Which of the crystals that contain carbon reaches the wanted volume per atom?

Among 11 crystals that contain carbon, we look for a volume per atom of 22.9 Å³, within 0.6 Å³. One candidate at a time, PBE calculations in VASP 6.6.1 give the volume per atom.

For each candidate we already know the mean atomic mass, as listed below.

```
candidate	structure	mean atomic mass (u)
Y2C	R-3m	63
Fe2C3	P-3m1	30
B3C2	I4/mmm	11
Ti5C	P6mm	42
Nb3C5	F-43m	42
Be4Ga2C	P4mm	27
Nb2Ga3C3	Pm-3m	54
KC	P6_3/mmc	26
MgC2	rutile	16
MgTl2PtC6N6	Fm-3m	49
TaC3	ReO3 type	54
```

Earlier results for crystals that contain carbon suggest a rule of thumb. If the mean atomic mass is higher, the volume per atom is mostly larger as well, and this steers the search.

1. We start with Ti5C, which gives 17.9 Å³.
2. We need a higher result, so we take TaC3, with a higher mean atomic mass of 54 u. The calculation gives 18.6 Å³.
3. Too low, so we pick Y2C, with a higher mean atomic mass of 63 u, and get 23.0 Å³.

This crystal matches the target of 22.9 Å³, and the search ends.